At which strain along [0001] under uniaxial stress does the density of GeSn2C (P3m1) reach 5.95 g/cm³, within 0.01 g/cm³? Runs with AM05 in SIESTA 5.4.2 answer this. Runs are restricted to -1, 0, +1 and +2 %, and the search is confined to these settings.

The first run, at 0 %, gives 5.98 g/cm³. It is known that stretching a crystal usually lowers its density. Because the current value is too high, the next run used +1 % and obtained 5.94 g/cm³. Since the result is within the tolerance, the search ends.